## Finding the biaxial strain in the (0001) plane at which GaAg2 (P-62m) reaches a target volume per atom

We want a volume per atom of 17.455 Å³ for GaAg2 (P-62m), within 0.020 Å³. The setting to change is the biaxial strain in the (0001) plane. All runs are PBE calculations in GPAW 26.7.0. The choice is limited to -0.5, 0, +0.5 and +1 %. A run at a setting in between is not possible.

At 0 %, the first run gives 17.284 Å³.

So far the result is too low. Because stretching a crystal usually gives it more volume, the next setting is +1 %. It gives 17.497 Å³.

Since the target falls between the results at 0 % and +1 %, we go to +0.5 %. There we obtain 17.393 Å³.

No setting meets the target. The target of 17.455 Å³ lies between the results for +0.5 % and +1 %, which are neighbours. Neither result is within the tolerance. The closest is +1 %, with 17.497 Å³. A straight line between the two results reaches 17.455 Å³ at about +0.80 %.